### Thickness of a film with (11-20) faces required for a target work function in VN (WC type)

For VN (WC type), the thickness of a film with (11-20) faces is varied until the work function is within 0.002 eV of 4.144 eV. The runs use PBEsol in Quantum ESPRESSO. Results can be obtained for 4.1, 5.4, 6.8 and 8.1 Å, and for no setting in between or beyond.

A first run at 4.1 Å yields 4.063 eV. Starting from an extreme setting gave a value that is too low. That leaves settings on one side only, and the next run, with 5.4 Å, gives 4.143 eV. This is within the tolerance, and the search ends here.